This report covers a search for the pressure that gives In6SbAs2P3 (P-4m2) a change in volume per atom of -8.249 % within 0.300 %, based on PBEsol calculations in GPAW 26.7.0. Only 2, 4, 6 and 8 GPa are available as settings for the runs.

The initial calculation is made at 4 GPa and returns -5.797 %. Above target. A run at 8 GPa is added to determine the direction and returns -10.082 %. Fitting a straight line to the last two results puts the target near 6.3 GPa. A run at 6 GPa, the nearest available setting, yields -8.069 %. This is within tolerance of the target, and the search ends.